### Searching among crystals of three elements for a given minimum direct gap

This section searches 12 crystals of three elements for a crystal with a minimum direct gap of 2.951 eV, to within 0.100 eV. Each candidate in turn is calculated in PySCF with PW91. The crystal structures had been relaxed beforehand with PBE. Already available for all candidates is the mean atomic mass, listed in the following table.

| candidate | mean atomic mass (u) |
|---|---|
| Si3SnS8 (C2) | 38.29 |
| ScAlN2 (P4/mmm) | 24.99 |
| LiNO3 (R-3c) | 13.79 |
| GeSn3O8 (C2/m) | 46.40 |
| RbMgF3 (cubic perovskite) | 33.35 |
| Pb5Te4S (I4/mmm) | 157.85 |
| KNbO3 (Amm2) | 36.00 |
| SnSiO4 (I4_1/amd) | 35.13 |
| Cs4SnS4 (P-43m) | 86.51 |
| CaPbS2 (P4/mmm) | 77.85 |
| Pb4SeS3 (R-3m) | 125.49 |
| MgAgF3 (cubic perovskite) | 37.83 |

Previous results for crystals of three elements indicate that a higher mean atomic mass mostly comes with a smaller minimum direct gap. Candidates are chosen with this in mind.

The search starts with RbMgF3. Its minimum direct gap is 7.099 eV. Being too high, the value points to a higher mean atomic mass. Accordingly, Pb4SeS3 (125.49 u) is calculated next, giving 0.358 eV. The linear estimate from the last two results is a mean atomic mass of about 90.05 u. Closest to this among those left is Cs4SnS4 at 86.51 u, giving 2.098 eV. Fitting a straight line to the last two results gives about 67.40 u as the mean atomic mass for the target. With 77.85 u, CaPbS2 is the nearest candidate left, and it comes out at 0.753 eV. Contrary to the rule of thumb, CaPbS2 lies further from the target than the previous candidate. The mean atomic mass alone does not decide the outcome, and the search goes on. Being too low, the value points to a lower mean atomic mass. Accordingly, KNbO3 (36.00 u) is calculated next, giving 3.012 eV. With this result inside the tolerance, the search among the crystals stops here.